We have been determining, by calculation with SevenNet-0 in SevenNet 0.13.0, which pressure gives Sr2RuSnO6 (I4/m) a density of 6.26 g/cm³ to within 0.02 g/cm³. The set of settings we were able to run comprises 0, 2.5, 5 and 10 GPa and nothing else.

The search opened with a run at 0 GPa, which gave 6.14 g/cm³.

The value obtained so far was too low, and since pressure raises the density, the search moved to 2.5 GPa, which gave 6.25 g/cm³. The result matches the target of 6.26 g/cm³ within the tolerance, and with two runs made the search was finished.